The search covers 10 crystals that contain cadmium, with a band gap of 3.389 eV, within 0.020 eV, as the aim. One candidate at a time is calculated with PBE0@PBE in GPAW 26.7.0. The crystal structures had been relaxed beforehand with PBEsol. The mean atomic mass of each candidate is already known and is listed below.

\begin{tabular}{lrr}
\hline
candidate & structure & mean atomic mass (u) \\
\hline
MgZnCd2Se4 & I-4 & 78.8 \\
ZnCdSeS & Pmc2\_1 & 72.2 \\
Mg2CdO3 & I4/mmm & 34.8 \\
Zn2CdS3 & P3m1 & 56.6 \\
Y2CdSe4 & P3m1 & 86.6 \\
ZnIn4CdO8 & F-43m & 54.6 \\
ZnGa4CdO8 & F-43m & 41.8 \\
Mg3Zn6Cd3Se8S4 & Cm & 65.1 \\
MgZn2CdTe4 & Pm & 97.2 \\
Zn3Cd3SeS5 & Cm & 64.4 \\
\hline
\end{tabular}

Earlier results for crystals that contain cadmium show that those with a higher mean atomic mass mostly have a smaller band gap. The choice of candidate follows this rule.

The calculation for Mg3Zn6Cd3Se8S4, taken first, yields 2.946 eV.

The result is too low, which points to a lower mean atomic mass. The next candidate is therefore ZnIn4CdO8, with a mean atomic mass of 54.6 u, and it gives 3.376 eV.

The result meets the target of 3.389 eV within the tolerance, so this is the crystal sought.